# Finding the strain along [100] under uniaxial stress at which Mg2SeS (P-4m2) reaches a set volume per atom

Search over strain along [100] under uniaxial stress for Mg2SeS (P-4m2). Target volume per atom: 23.41 Å³ within 0.01 Å³. Each run is a PBEsol+D3(BJ) calculation in GPAW. Calculations can be done for -3, -2, -1 and 0 % and for no other settings.

First setting 0 %. The value comes out as 23.55 Å³. Stretching a crystal usually gives it more volume. The value so far is too high. So -1 % is tried next. It gives 23.49 Å³.

A straight line through the last two runs reaches the target at about -2.3 %. The nearest available setting is -2 %. It gives 23.42 Å³. The value is within the tolerance. The target was 23.41 Å³. Runs made: three runs.